The target is a lattice parameter c of 9.638 Å for ZrNi2Si2 (I4/mmm), with a tolerance of 0.004 Å. The setting to be varied is the share of Si replaced by Ga. All runs use PBEsol in the unnamed plane-wave code. The choice of setting is limited. A run can be made at 0, 5.56, 10 and 25 % only.

The first setting is 5.56 %. It gives 9.649 Å. So far the value is too high. To learn which way to go, we calculate at 0 % as well. This gives 9.638 Å. The target of 9.638 Å is thus met. The search required two runs.